# K4NaCl5 (I4/m): pressure required for a specified density

For K4NaCl5 (I4/m), the pressure is varied until the density reaches 2.50 g/cm³ within 0.03 g/cm³. All runs use MACE-MPA-0 in MACE. Only the settings 0, 2, 4 and 8 GPa are supported for runs.

At 0 GPa, the first run yields 1.91 g/cm³. The result is too low, and because pressure raises the density, the search moves to 4 GPa. This run gives 2.27 g/cm³. The last two runs define a straight line that meets the target at about 6.6 GPa. The nearest possible setting, 8 GPa, yields 2.50 g/cm³. That lies within the tolerance, which ends the search.